In this section I look among 10 crystals with the cubic perovskite structure that contain sulfur for one whose density is 5.620 g/cm³, to within 0.090 g/cm³. Each candidate was calculated in turn with PBEsol, using GPAW. To guide the search, I use the mean atomic mass, which is known for all candidates and given below.

| candidate | mean atomic mass (u) |
|---|---|
| BaTiS3 | 56.28 |
| HfPbS3 | 96.37 |
| TiPbS3 | 70.25 |
| VPbS3 | 70.86 |
| KNbS3 | 45.64 |
| SrGeS3 | 51.29 |
| LaFeS3 | 58.19 |
| BaHfS3 | 82.40 |
| KTaS3 | 63.25 |
| ScFeS3 | 39.40 |

Among crystals with the cubic perovskite structure that contain sulfur, a higher mean atomic mass has mostly gone together with a higher density in earlier results, and I let this guide my choice.

The search starts with KTaS3. Its density is 4.709 g/cm³.

Since the value falls short of the target, the next candidate should have a higher mean atomic mass. I chose BaHfS3 (82.40 u) and obtained 5.630 g/cm³.

With this, I have found the crystal sought. The search took two runs.